The search covers 11 films that contain silicon. The goal is an ionisation energy of 5.62 eV, within 0.10 eV. Each candidate is calculated in turn with optB88-vdW in SIESTA. The structures were not relaxed with the method used here. They were relaxed with PBEsol first. The table below gives the band gap of each candidate, taken from earlier calculations.

| candidate | crystal structure | film | band gap (eV) |
|---|---|---|---|
| TiPdSi2(010) | Pmc2_1 | 4.8 Å | 0.20 |
| Si3N4(0001) | P6_3/m | 5.8 Å | 2.30 |
| Si2Ge2SnC(100) | Imm2 | 3.6 Å | 0.91 |
| Mg2SiSnN4(100) | I-4 | 4.7 Å | 0.88 |
| SiO2(110) | – | 9 Å, O at the surface | 3.56 |
| LaNbSi2O8(100) | I-4m2 | 3.4 Å | 1.17 |
| ZnSiN2(11-20) | R3m | 4.6 Å | 1.07 |
| SiGeO4(010) | Cmmm | 6.1 Å | 2.41 |
| ZrSiC2(11-20) | R3m | 8.2 Å | 0.77 |
| Si2GeN4(010) | P2_1/m | 4.4 Å | 0.61 |
| Si2GeC(11-20) | P3m1 | 7.0 Å | 0.34 |

Among films that contain silicon, those with a larger band gap mostly have a higher ionisation energy. Earlier results show this. The search uses it. The first calculation, for LaNbSi2O8(100), gives 6.75 eV. This is above the target. A candidate with a smaller band gap is needed, and Si2GeC(11-20) (0.34 eV) is chosen. It gives 4.76 eV. A linear estimate from the last two results gives a band gap of about 0.70 eV. The nearest remaining candidate is ZrSiC2(11-20), with 0.77 eV. Its result is 3.67 eV. Against the rule of thumb, ZrSiC2(11-20) moved the result further from the target. The band gap alone does not settle it. The search continues. Since the result is below the target, we pick ZnSiN2(11-20) with its larger band gap of 1.07 eV. That gives 5.63 eV. This crystal is the one sought. No further candidates need checking.